### Target volume per atom: a search over crystals of space group P6_3/mmc

Target: a volume per atom of 13.346 Å³, within 0.300 Å³. Candidates: 9 crystals of space group P6_3/mmc. Each is calculated with PET-MAD-S 1.6 in UPET, one at a time. The mean atomic mass of each candidate is already known. It is listed below.

| candidate | mean atomic mass (u) |
|---|---|
| Ag3Au | 130.1 |
| ZrTi3 | 58.7 |
| HfZn3 | 93.7 |
| BaRuO3 | 57.3 |
| Ti3C2 | 33.5 |
| Ti3GeC2 | 40.0 |
| CaCuAs | 59.5 |
| Ca2Sn | 66.3 |
| CaCuN | 39.2 |

Among crystals of space group P6_3/mmc, earlier results link a higher mean atomic mass to a larger volume per atom in most cases. We use this to choose.

We start with HfZn3, which gives 15.501 Å³. To bring the value down, a crystal with a lower mean atomic mass is chosen. This is CaCuAs (59.5 u), which gives 19.876 Å³. CaCuAs did not follow the expected trend. Its result moved away from the target, so the mean atomic mass does not explain everything. The search continues. To bring the value down, a crystal with a lower mean atomic mass is chosen. This is Ti3C2 (33.5 u), which gives 12.385 Å³. From a straight line through the last two points, the target lies near a mean atomic mass of 36.8 u. We take CaCuN, at 39.2 u, and get 13.384 Å³. This crystal is the one that was looked for.